Search over 9 crystals of space group Pm that contain silver for a maximum zone-centre phonon frequency without LO shift of 189 cm⁻¹ within 4 cm⁻¹. Method: PET-OMat-S in UPET 0.3.1, one candidate per run.

The table lists the bulk modulus of every candidate, as known from earlier calculations.

```
candidate	bulk modulus (GPa)
Ni2Cu3Ag	149.2
CuAg4PdSn2	87.4
CuAg5Sn2	74.9
Ni4CuAgSn2	138.9
Ca2Ga3Ag3	50.4
NiAg2Sn	82.9
Cs3KAg2Sb2	13.3
AlCoAgAs	99.2
In2NiCu4Ag	109.7
```

The choice is guided by earlier results for crystals of space group Pm that contain silver: a higher bulk modulus mostly means a higher maximum zone-centre phonon frequency without LO shift.

The first candidate is Cs3KAg2Sb2, with a maximum zone-centre phonon frequency without LO shift of 176 cm⁻¹.

Below the target, so a higher bulk modulus is needed: Ca2Ga3Ag3, at 50.4 GPa, gives 190 cm⁻¹.

This is the crystal sought. The search took two runs.